## Finding the strain along [0001] under uniaxial stress that gives BaTiO3 (R3m) the wanted minimum direct gap

We look for the strain along [0001] under uniaxial stress that gives BaTiO3 (R3m) a minimum direct gap of 2.66 eV, within 0.03 eV. Each run is a PW91 calculation in VASP 6.6.1. We did not relax the structures with the same method. The relaxation was done before, with PBEsol. The available settings are -3, -1.5, 0, +1.5 and +3 %. No other values can be used.

We start at +3 %. The result is 2.82 eV. The first setting was at the edge of the range. Its result is too high. The remaining settings all lie on one side of it. Next comes 0 %, which gives 2.53 eV. A straight line through the last two runs reaches the target at about +1.3 %. The nearest available setting is +1.5 %. It gives 2.67 eV. That meets the target of 2.66 eV. No more runs are needed.